Which of 12 films that contain oxygen has an electron affinity of 1.26 eV, within 0.20 eV? Calculations in Quantum ESPRESSO 7.5 with PBE answer this, one candidate after another.

For each candidate, earlier calculations provide the band gap. The table collects these values.

```
candidate,crystal structure,film,band gap (eV)
GeSnO4(100),P-42_1m,7.0 Å,1.657
TaVO5(010),P2_1/m,7.5 Å,1.678
Li2SO4(100),P2_1/c,8.1 Å,5.814
Y2Si2O7(110),C2/m,10.8 Å,4.243
ScGaO3(11-20),R-3,10.4 Å,3.083
LiAlO2(11-20),R-3m,12.7 Å,3.566
CaV2O6(110),C2/m,10.4 Å,2.525
ScInCu2O4(11-20),P-3m1,5.0 Å,0.452
La2LuYO6(010),Cm,5.7 Å,2.601
Sr2ZrHfO6(100),I4/m,11.6 Å,3.846
LaSO(110),Cmce,5.4 Å,2.125
TiSnO4(010),–,"10 Å, O at the surface",1.496
```

We use a rule from earlier results for films that contain oxygen. In these crystals, the electron affinity mostly falls as the band gap rises. So a larger band gap points to a smaller electron affinity. The first crystal tried is LiAlO2(11-20). The result is 2.27 eV. This result is too high. A crystal with a larger band gap is tried next. That is Y2Si2O7(110), with a band gap of 4.243 eV. It gives 2.06 eV. Since the result is too high, the next candidate has a larger band gap. It is Li2SO4(100), whose band gap is 5.814 eV. The calculation gives 1.34 eV. This is within the tolerance of the target. This crystal is the one we were looking for.